The question addressed was which of 13 crystals of four elements attains a maximum zone-centre phonon frequency without LO shift of 341.6 cm⁻¹, within 20.0 cm⁻¹. The maximum zone-centre phonon frequency without LO shift was calculated successively for single candidates, using WC with SIESTA 5.4.2. The mean nearest-neighbour distance of each candidate is known from earlier calculations and is listed below.

```json
[
  {"candidate": "CaMg2BiP", "structure": "P3m1", "mean nearest-neighbour distance (Å)": 2.77},
  {"candidate": "CsKHfF6", "structure": "P3m1", "mean nearest-neighbour distance (Å)": 2.19},
  {"candidate": "Cu2HgSiSe4", "structure": "I-42m", "mean nearest-neighbour distance (Å)": 2.39},
  {"candidate": "KLiNb2O6", "structure": "R3", "mean nearest-neighbour distance (Å)": 2.00},
  {"candidate": "NaLiAu2Se2", "structure": "P4mm", "mean nearest-neighbour distance (Å)": 2.85},
  {"candidate": "CuSbSeO", "structure": "R3m", "mean nearest-neighbour distance (Å)": 2.26},
  {"candidate": "Ba2BiSbO6", "structure": "R-3", "mean nearest-neighbour distance (Å)": 2.20},
  {"candidate": "Sr2HfSnO6", "structure": "I4/m", "mean nearest-neighbour distance (Å)": 2.17},
  {"candidate": "Pb4TeSe2S", "structure": "Pmm2", "mean nearest-neighbour distance (Å)": 3.03},
  {"candidate": "ScCuNF", "structure": "P3m1", "mean nearest-neighbour distance (Å)": 1.95},
  {"candidate": "AlFeBi2O6", "structure": "R3", "mean nearest-neighbour distance (Å)": 2.02},
  {"candidate": "Au2HgSiSe4", "structure": "I-42m", "mean nearest-neighbour distance (Å)": 2.44},
  {"candidate": "SrCaPCl", "structure": "P4/mmm", "mean nearest-neighbour distance (Å)": 2.86}
]
```

Among crystals of four elements, a larger mean nearest-neighbour distance has mostly been found together with a lower maximum zone-centre phonon frequency without LO shift in earlier results. The choice of the next candidate is guided by this.

AlFeBi2O6 was calculated first, yielding a maximum zone-centre phonon frequency without LO shift of 679.4 cm⁻¹.

A result above the target was obtained, so Cu2HgSiSe4 was selected, having a larger mean nearest-neighbour distance of 2.39 Å. The calculation gave 399.6 cm⁻¹.

A linear estimate from the last two results placed the target at a mean nearest-neighbour distance of about 2.47 Å. The nearest candidate left was Au2HgSiSe4 (2.44 Å), which gave 382.5 cm⁻¹.

The value exceeds the target. Accordingly, CaMg2BiP, whose mean nearest-neighbour distance is larger at 2.77 Å, was calculated next and yielded 291.3 cm⁻¹.

The search was stopped after four runs. As follows from the results collected and the rule applied, the wanted crystal should have a mean nearest-neighbour distance between 2.44 Å and 2.77 Å. No candidate in this interval remains to be tried. Of the values obtained, 382.5 cm⁻¹ for Au2HgSiSe4 came closest to 341.6 cm⁻¹.